The question here is at which biaxial strain in the (0001) plane the density of ZrHf (WC type) reaches 9.731 g/cm³, within 0.010 g/cm³. I answered it with SevenNet-l3i5 calculations in SevenNet. I should say that runs are possible at 0, +1, +2 and +3 % and at nothing in between.

I started at +1 %, which gave 9.659 g/cm³.

Up to now the value is too low. It is known that stretching a crystal usually lowers its density. Following that, the search moves on to 0 %, where the result is 9.727 g/cm³. This result is close enough to 9.731 g/cm³, so no further runs are needed. The search took two runs in total.